Screening crystals that contain strontium by Debye temperature

Using PBE+D3(BJ) in CP2K 2026.2, we calculate the Debye temperature of 9 crystals that contain strontium one at a time until one comes to 161.87 K, within 5.00 K. Each candidate comes with a known mean atomic mass, as listed below.

| candidate | mean atomic mass (u) |
|---|---|
| SrSnO3 (cubic perovskite) | 50.87 |
| Sr3PbO (Pm-3m) | 97.21 |
| BaSrPb6 (Fm-3m) | 183.52 |
| SrGa3 (Cu3Au type) | 74.20 |
| SrAu2 (P6/mmm) | 160.52 |
| SrAgAs (P6_3/mmc) | 90.14 |
| Sr3BiN (Pm-3m) | 97.17 |
| Sr3BiAs (Pm-3m) | 109.35 |
| Sr3BiP (Pm-3m) | 100.56 |

Within crystals that contain strontium, earlier results show the mean atomic masses and Debye temperatures mostly moving in opposite directions, with a higher mean atomic mass usually meaning a lower Debye temperature. This is what guides our choice.

SrSnO3 goes first, with a Debye temperature of 529.59 K. That is too high, so next comes a crystal with a higher mean atomic mass: BaSrPb6, whose mean atomic mass is 183.52 u. It gives 160.85 K. With this result inside the tolerance, the search has found its crystal after two runs.